The task is to find, among 11 crystals of two elements, a crystal whose band gap is 1.41 eV, with a tolerance of 0.10 eV. Each candidate is calculated in turn using AM05 in ABINIT 10.8.3. The crystal structures had been relaxed beforehand with another method, PBEsol.

The table below gives the mean atomic mass of each candidate, which is known in advance.

| candidate | structure | mean atomic mass (u) |
|---|---|---|
| HfH2 | I4/mmm | 60.17 |
| CdSe | wurtzite | 95.69 |
| TiO2 | P3_121 | 26.62 |
| HgSe | wurtzite | 139.78 |
| Si3Ge | P-4m2 | 39.22 |
| CaAl2 | cubic Laves | 31.35 |
| AlS | Pnnm | 29.52 |
| Al5Sn2 | I4/mmm | 53.19 |
| ZnSe | wurtzite | 72.18 |
| PtSi | Pnma | 111.58 |
| Al2O3 | I4/mmm | 20.39 |

Among crystals of two elements, a higher mean atomic mass has mostly gone together with a smaller band gap in earlier results, and this is used to choose among the candidates.

The first candidate is PtSi, whose band gap comes out as 0.00 eV.

The result is below the target. We therefore move to a lower mean atomic mass and take ZnSe (72.18 u), which gives 1.37 eV.

The result fits the target, so this is the crystal in question. In all, two runs were made.